I wanted to find which of 10 point defects in crystals that contain zinc has a maximum gap near the Fermi level of 1.45 eV, within 0.09 eV, calculating the maximum gap near the Fermi level for one candidate at a time with PBEsol in the unnamed plane-wave code.

The table below gives the distance to the site's neighbours of each candidate, taken from earlier calculations.

```
candidate    crystal structure                      defect  mean distance to neighbours (Å)
ZnS                     P6_3mc  Nb-doped, cell of 32 atoms                           2.4164
Zn3Cd3TeSe5               P3m1  Cl-doped, cell of 36 atoms                           2.7773
Mg2ZnCdSe4               I-42m   I-doped, cell of 32 atoms                           2.9169
ZnAlGaO4                  Imma  In-doped, cell of 28 atoms                           2.0810
ZnCdHgTe3                   P1  As-doped, cell of 36 atoms                           2.4872
MgZnSiO4                  Imma  Al-doped, cell of 56 atoms                           1.9435
Mg2Zn4Te3S3                 Cm  Au-doped, cell of 36 atoms                           2.6769
MgZn6CdO8                   Cm   N-doped, cell of 32 atoms                           1.9808
Zn5Cd5Te8S2                 Cm  Mg-doped, cell of 40 atoms                           2.7617
TiZnO3                     R3c  Cu-doped, cell of 40 atoms                           2.0881
```

Earlier results for point defects in crystals that contain zinc link the two properties: a larger distance to the site's neighbours mostly means a smaller maximum gap near the Fermi level. I pick the candidate accordingly.

I began with Mg-doped Zn5Cd5Te8S2, whose maximum gap near the Fermi level I calculated as 0.32 eV.

The result is below the target. Next came Nb-doped ZnS, with a smaller distance to the site's neighbours of 2.4164 Å, which gave 1.48 eV.

This is the crystal the search was meant to find, and no further candidates need checking.